How to find the biaxial strain in the (001) plane that gives GeS2 (Ibam) a wanted minimum direct gap

At which biaxial strain in the (001) plane does the minimum direct gap of GeS2 (Ibam) reach 3.178 eV, within 0.007 eV? We answer this with calculations using HSE06+D3(BJ) in VASP. The structures used here were relaxed beforehand with r2SCAN+D3(BJ), another method. Runs are available at -2.4, -1.2, 0, +1.2 and +2.4 % and at no other settings.

The first run, at 0 %, gives 3.213 eV. The value is above the target, but a single run does not show the direction. A second run at -2.4 % gives 3.151 eV. Drawing a straight line through the last two results, we expect the target near -1.4 %. We run at -1.2 %, the closest setting we can use, and get 3.179 eV. That is within the tolerance, and no further runs are needed.